This search targets a maximum zone-centre phonon frequency without LO shift of 666 cm⁻¹ (within 30 cm⁻¹) among 14 crystals that contain molybdenum. I calculate candidates one by one with PBEsol in Quantum ESPRESSO.

I use the known mean atomic mass of the candidates, given below, to guide the search.

| candidate | structure | mean atomic mass (u) |
|---|---|---|
| Ti2MoCN2 | I4/mmm | 38.62 |
| MoN | wurtzite | 54.98 |
| W2Mo | CdI2 type | 154.54 |
| PtMoSi | half-Heusler | 106.37 |
| HfMoSi | P3m1 | 100.84 |
| NbWMo2 | Heusler | 117.16 |
| SrMoO3 | cubic perovskite | 46.31 |
| NbRu2Mo | P4/mmm | 97.75 |
| K2MoO4 | spinel | 34.02 |
| Mo3Si | Pm-3n | 78.98 |
| Ti2NiMo | Heusler | 62.59 |
| BeMoO4 | I-4 | 28.16 |
| Al3Mo | I4/mmm | 44.22 |
| NbMo3 | Cmmm | 95.19 |

In earlier results for crystals that contain molybdenum, candidates with a higher mean atomic mass mostly showed a lower maximum zone-centre phonon frequency without LO shift. I choose the next candidate accordingly. NbMo3 is calculated first and gives 264 cm⁻¹. The result falls short of the target. I therefore choose Ti2MoCN2, whose mean atomic mass is lower at 38.62 u, and obtain 637 cm⁻¹. The value agrees with 666 cm⁻¹ within the tolerance, so this crystal is the answer to the search.